Which share of Au replaced by Ag brings the lattice parameter c of AuSn (NiAs type) to 5.684 Å, within 0.003 Å, was established by successive SevenNet-l3i5 calculations with SevenNet. Calculations are available only at 0, 37.5, 50, 75 and 100 %, so the search is confined to these settings.

The search begins at 37.5 %, where the value is 5.725 Å. Since the value exceeds the target and one run gives no indication of direction, the next calculation is placed at 0 %, yielding 5.817 Å. According to a linear estimate from the last two runs, the target lies near 54 %. At 50 %, the nearest setting available, the calculation yields 5.692 Å. Since the change was in the right direction but too small, a run at 100 % follows, which gives 5.654 Å. Since the target falls between the values obtained at 50 % and 100 %, the setting 75 % is tried next, yielding 5.685 Å. This lies within the tolerance, and the search ended there. The runs suggest, on interpolation, that exactly 5.684 Å is reached at about 75.8 %.

In the table below, the runs described above appear in the sequence in which they were performed.

<table>
<tr><th>share replaced (%)</th><th>c (Å)</th></tr>
<tr><td>37.5</td><td>5.725</td></tr>
<tr><td>0</td><td>5.817</td></tr>
<tr><td>50</td><td>5.692</td></tr>
<tr><td>100</td><td>5.654</td></tr>
<tr><td>75</td><td>5.685</td></tr>
</table>